## C (diamond): adjusting pressure to reach a chosen bulk modulus

At which pressure does the bulk modulus of C (diamond) come to 479 GPa, within 2 GPa? We answer this with PBEsol runs in Quantum ESPRESSO 7.5. The setup allows runs at 0, 4, 8 and 12 GPa and at no other settings.

We start at 0 GPa and get 450 GPa. The value from the first run, at an end of the range, is too low. The search therefore continues on the remaining side with 4 GPa, and the result is 464 GPa. Drawing a straight line through the last two points puts the target near 8.3 GPa. At 8 GPa, the nearest option, we obtain 479 GPa. This is within the tolerance, so the search stops here.